Searching crystals of space group P-1 for a target density

Here the question is which of 12 crystals of space group P-1 gives a density of 20.45 g/cm³. A deviation of 0.60 g/cm³ is allowed. The density is calculated candidate by candidate, using PBE in VASP.

Each candidate comes with a known mean atomic mass. The values are listed here.

```
candidate,mean atomic mass (u)
Mg,24.30
CdF2,50.14
MgO,20.15
H6C3NO,6.55
Cd,112.41
Ir,192.22
SnO3,41.68
Sr,87.62
KZnF3,32.29
Ta,180.95
Be2Se,32.33
Si3B4,18.21
```

Among crystals of space group P-1, a higher mean atomic mass mostly goes with a higher density. Earlier results show this. We use it to pick the next candidate.

Be2Se is calculated first. The result is 3.58 g/cm³. That is too low. So the next crystal should have a higher mean atomic mass. The choice is Ir, with a mean atomic mass of 192.22 u. It gives 20.74 g/cm³. This meets the target. The crystal is Ir, with 20.74 g/cm³.